## Tuning the pressure to reach a chosen band gap in ZnGa4CdO8 (F-43m)

The goal is a band gap of 2.25 eV for ZnGa4CdO8 (F-43m), within 0.01 eV. We look for the pressure that gives it. The runs use PBE in SIESTA 5.4.2. Before these calculations, the crystal structures had been relaxed. The method for that was PBEsol. Nothing between the listed points is computed. The available settings are 0, 2.5, 5, 7.5 and 10 GPa.

The search begins at 0 GPa, which gives 2.09 eV. At the extreme setting used first, the computed value is too low. The remaining settings lie on a single side, and 2.5 GPa is taken next. It gives 2.17 eV. The last two runs define a straight line. That line reaches the target around 5.0 GPa. So we go to 5 GPa, which gives 2.24 eV. That is close enough to the target. The search took three runs.